### Finding the pressure at which HfPtTe2Se2 (P2/m) reaches a given mean nearest-neighbour distance

Our task is to locate the pressure that brings the mean nearest-neighbour distance of HfPtTe2Se2 (P2/m) to 2.6355 Å, within 0.0010 Å, by means of r2SCAN calculations in VASP. Runs may be carried out at 0, 1.5, 3 and 6 GPa, and at no other settings.

We begin at 0 GPa, which yields 2.6415 Å. We know from physics that pressure usually brings the atoms closer together. With the present value too high, the appropriate next setting is 3 GPa, and the calculation there gives 2.6290 Å. A straight line through the last two runs reaches the target at about 1.4 GPa. The nearest available setting is 1.5 GPa, which gives 2.6349 Å. This lies within the tolerance of the target, and the search ends here after three runs.